Among 12 crystals that contain tungsten, one is sought whose formation energy is -0.94 eV/atom, within 0.03 eV/atom. Each candidate is calculated in turn, using PBE+D3(BJ) in VASP. The following table collects known values. It lists the mean nearest-neighbour distance of each candidate, as found in earlier calculations.

\begin{tabular}{lrr}
\hline
candidate & structure & mean nearest-neighbour distance (Å) \\
\hline
W3MoTe8 & Pmm2 & 2.7211 \\
TiWSe2S2 & P3m1 & 2.4662 \\
W2SeS3 & P-3m1 & 2.4299 \\
ReW3Se3S5 & P3m1 & 2.4470 \\
ZrW3Se2S6 & Imm2 & 2.4481 \\
ReW2MoS8 & Cm & 2.3962 \\
W3MoSe8 & Pmm2 & 2.5335 \\
TaW3Te2Se6 & Pmm2 & 2.5770 \\
Nb2W2TeSe2S5 & Pm & 2.4769 \\
NbWS4 & P-3m1 & 2.4344 \\
WMo3Te5Se3 & Pm & 2.6514 \\
W4As3Te2Br3 & Pm & 2.6034 \\
\hline
\end{tabular}

Earlier work on crystals that contain tungsten gives a rule. A larger mean nearest-neighbour distance mostly means a higher formation energy. The search follows this rule.

The first calculation is for WMo3Te5Se3. Its formation energy is -0.30 eV/atom.

This lies above the target. A crystal with a smaller mean nearest-neighbour distance is tried next: TiWSe2S2, at 2.4662 Å. The result is -0.93 eV/atom.

The value is close enough to -0.94 eV/atom. This crystal is therefore the answer.